Among 8 crystals that contain carbon, the aim is to find one whose band gap is 0.93 eV, within 0.20 eV. Each candidate is calculated in turn with HSE06 using the unnamed code. The candidates and their known mean atomic mass are as follows:

| candidate | structure | mean atomic mass (u) |
|---|---|---|
| Al4C3 | R-3m | 21 |
| MgC2 | rutile | 16 |
| Ca2C | antifluorite | 31 |
| LiC | Immm | 9 |
| KCSN | Pbcm | 24 |
| W2C | P-3m1 | 127 |
| SiC | zinc blende | 20 |
| Be2C | antifluorite | 10 |

For crystals that contain carbon, earlier results suggest that the band gap is mostly smaller where the mean atomic mass is higher. The choice of candidates follows this trend. First, SiC is calculated. Its band gap is 2.22 eV. Since the value is too high, the search turns to a higher mean atomic mass, choosing Ca2C (31 u). It gives 0.83 eV. That matches the target of 0.93 eV, and the search stops with this crystal.